## Search over the biaxial strain in the (001) plane for a target density of ZrTi2FeNi2 (P2_1/m)

To locate the biaxial strain in the (001) plane giving a density of 7.168 g/cm³ (within 0.010 g/cm³) for ZrTi2FeNi2 (P2_1/m), a series of PBEsol calculations was run in VASP 6.6.1. The grid of settings comprised -1, 0, +1 and +2 % only.

The initial setting was 0 %, giving 7.142 g/cm³. The value obtained so far was too low. Since stretching a crystal usually lowers its density, the next run used -1 %, which gave 7.210 g/cm³. The settings -1 % and 0 % are neighbours, and the target of 7.168 g/cm³ lay between their results. Neither result fell within the tolerance, so the search ended without a match. The closest was 0 % at 7.142 g/cm³. A linear estimate between the two put the target near -0.4 %.